The goal here is to find the strain along [1-100] under uniaxial stress at which PtSeS (P3m1) has a transverse strain of −0.8 %, within 0.1 %. We answer this with PBE+D3(BJ), using VASP 6.6.1. The runs can only be made at the following settings: -2, -1, +1 and +2 %.

The search begins with a run at −2 %, which gives 0.9 %. To correct a value that is too high, we use the fact that a crystal that is stretched in one direction usually shrinks across it. This leads to +1 %, and the run gives −0.4 %. Following a straight line through the last two points, the target should lie near +1.9 %. So the next run is at +2 %, the closest setting, and gives −0.8 %. This is within the tolerance, so the search ends after three runs.